# ZrNbC2 (R-3m): adjusting the strain along [0001] under uniaxial stress to obtain a set mean nearest-neighbour distance

This search looked for the strain along [0001] under uniaxial stress that gave ZrNbC2 (R-3m) a mean nearest-neighbour distance of 2.280 Å, within 0.001 Å. The mean nearest-neighbour distance was calculated with PBE, using VASP. Runs were possible only at the settings -1.5, -0.75, 0, +0.75 and +1.5 %, so the calculations were limited to these values.

I started at 0 %, which gave 2.277 Å. At this point the value was too low. From physics, stretching a crystal usually moves its atoms apart. Following this, +1.5 % was run next and gave 2.283 Å.

From a straight line through the two most recent runs, the target lay at about +0.75 %. The next run was made at +0.75 %, the nearest available setting, and gave 2.280 Å. This met the target of 2.280 Å within the tolerance, so the search was complete.